The aim is to find the strain along [001] under uniaxial stress at which Ti4Ta3VC8 (C2/m) has a uniaxial stress of 5.354 GPa (tolerance 1.000 GPa). Calculations were run with PBE in GPAW 26.7.0. The available settings are limited to -2.4, -1.2, +1.2 and +2.4 %.

A first calculation at -1.2 % returns -5.845 GPa. It is known that more stretching needs more tensile stress. As the value at this point was too low, +2.4 % was chosen next and returned 10.835 GPa. From a linear estimate the target should lie at roughly +1.2 %. The run is made at +1.2 %, the closest available setting, and returns 5.545 GPa. This meets the target within the tolerance, and the search finished after three runs.

Below is a complete list of the runs described in this section, in chronological order.

| strain (%) | uniaxial stress (GPa) |
|---|---|
| -1.2 | -5.845 |
| 2.4 | 10.835 |
| 1.2 | 5.545 |